Which of 10 crystals that contain tungsten has a volume per atom of 11.34 Å³, within 0.30 Å³? The volume per atom is calculated with rVV10 in VASP, one candidate at a time.

The mean atomic mass of each candidate, known beforehand, is listed below.

```
candidate          mean atomic mass (u)
WTe2 (Pmn2_1)                     146.3
WMo3Te6Se2 (P3m1)                 116.3
W4Te5S3 (Cm)                      122.5
W4TeS7 (P3m1)                      90.6
ZrNb2WN4 (P3m1)                    64.6
TiWTe2S2 (P-6m2)                   91.8
ZrWTe2Se2 (P3m1)                  114.7
WMoSe4 (P-6m2)                     99.3
TaW3Se2S6 (P3m1)                   90.2
WMoSe2S2 (P-6m2)                   83.6
```

In earlier results for crystals that contain tungsten, mean atomic masses and volumes per atom mostly rise together: a higher mean atomic mass, a larger volume per atom. The selection follows this trend.

We start with WMoSe2S2 and obtain 19.96 Å³. Since that is too high, ZrNb2WN4, with a lower mean atomic mass of 64.6 u, is next. Result: 11.31 Å³. This crystal is the one sought, and the search ends here.